### Crystals of space group Amm2: selection of a crystal with a given band gap

For 9 crystals of space group Amm2, the task is to find one whose band gap equals 2.378 eV within 0.100 eV, by calculating the band gap of single candidates in Quantum ESPRESSO 7.5 with revPBE. All structures were relaxed beforehand with PBEsol, and these geometries were kept for the present calculations. Known values of the mean atomic mass for all candidates are given in the following table.

<table>
<tr><th>candidate</th><th>mean atomic mass (u)</th></tr>
<tr><td>ZrTiPb2O6</td><td>64.9</td></tr>
<tr><td>TiSnO3</td><td>42.9</td></tr>
<tr><td>TaNb2Co3SiGe2</td><td>79.7</td></tr>
<tr><td>CoPt5Si2Ge</td><td>129.2</td></tr>
<tr><td>Cs2CdSnBr5Cl</td><td>93.2</td></tr>
<tr><td>La2Ni4Si3Ge</td><td>66.9</td></tr>
<tr><td>SrCaHf2O6</td><td>58.1</td></tr>
<tr><td>SrCaZr2O6</td><td>40.6</td></tr>
<tr><td>CoPd5Si2Ge</td><td>80.0</td></tr>
</table>

Earlier results for crystals of space group Amm2 show that those with a higher mean atomic mass mostly have a smaller band gap. This is used to guide the choice of candidates.

A first calculation for Cs2CdSnBr5Cl gave a band gap of 0.605 eV.

As the last result is too low, ZrTiPb2O6, with a lower mean atomic mass (64.9 u), was calculated next and gave 2.314 eV.

This is within the tolerance of the target, so this crystal is the one sought, and the search was ended after two runs.